I looked for the share of S replaced by Se that gives MgZn2CdS4 (P3m1) a volume per atom of 24.2 Å³, allowing 0.2 Å³ either way. The calculations use PET-MAD-S 1.6 in UPET. The available runs cover 0, 33.3, 66.7, 91.7 and 100 % and nothing in between.

The first run, at 33.3 %, gives 22.8 Å³. The result lies below the target. I do not yet know which way to go, so I try 0 %, which gives 21.8 Å³. The linear estimate from the last two points is 79.9 %. I take 91.7 % as the nearest available setting. It gives 24.8 Å³. A straight line through the last two runs reaches the target at about 73.4 %. The nearest setting available is 66.7 %, which gives 23.9 Å³. I found no setting that works. 66.7 % and 91.7 % are neighbouring settings, and the target of 24.2 Å³ lies between their results, but neither result is within the tolerance. The closer one is 66.7 %, at 23.9 Å³. A straight line between the two results reaches the target at about 75.0 %.